Using VASP 6.6.1 with PBE, several runs were made to find the pressure at which TaV2BiO10 (Pm) has a volume per atom of 14.06 Å³, allowing a difference of 0.03 Å³. It should be kept in mind that runs are possible only at 0, 2, 4 and 6 GPa.

The search starts at 6 GPa, where the result is 13.40 Å³. The current result is too low. From physics it is known that pressure lowers the volume per atom. Following this, the next run used 4 GPa and gave 13.59 Å³. A linear estimate from the last two runs gives about −0.9 GPa. The next run is therefore made at 0 GPa, the nearest available setting, and gives 14.04 Å³. This is within the tolerance of the target, so the search ends here.

For reference, the runs described so far are summarised below in the order in which they were done.

| pressure (GPa) | volume per atom (Å³) |
|---|---|
| 6 | 13.40 |
| 4 | 13.59 |
| 0 | 14.04 |